Screening crystals that contain tungsten for a given formation energy

Which of 12 crystals that contain tungsten has a formation energy of -1.288 eV/atom, within 0.030 eV/atom? Candidates are calculated one at a time with PBE+D3(BJ) in VASP.

The following table gives the mean nearest-neighbour distance of every candidate. These values come from earlier calculations.

| candidate | mean nearest-neighbour distance (Å) |
|---|---|
| NbWS4 (C2/m) | 2.42 |
| W2SeS3 (Pmn2_1) | 2.43 |
| ZrTaW2Se5S3 (Pm) | 2.49 |
| ReWMo2S8 (P3m1) | 2.40 |
| WMoS2O2 (P-6m2) | 2.23 |
| WMo3TeS7 (P3m1) | 2.43 |
| W2Mo2SeS7 (Cm) | 2.41 |
| TiWSe2S2 (P3m1) | 2.47 |
| NbW3Se6S2 (Pm) | 2.50 |
| WSnSe2S2 (P3m1) | 2.55 |
| WO2 (R3m) | 2.05 |
| TaWTe2S2 (P-6m2) | 2.60 |

The choice was guided by earlier results for crystals that contain tungsten, in which a larger mean nearest-neighbour distance mostly comes with a higher formation energy.

Starting with TiWSe2S2, the calculated formation energy is -0.926 eV/atom. The result is too high, so a crystal with a smaller mean nearest-neighbour distance is chosen next: ReWMo2S8, with 2.40 Å. It gives -0.830 eV/atom. For ReWMo2S8, the result moved away from the target despite the rule of thumb. This indicates that mean nearest-neighbour distance alone is not decisive. Because the result is too high, WMoS2O2 is calculated next, as its mean nearest-neighbour distance of 2.23 Å is smaller. It gives -1.295 eV/atom. The result matches the target of -1.288 eV/atom, so this is the crystal sought. The search took three runs.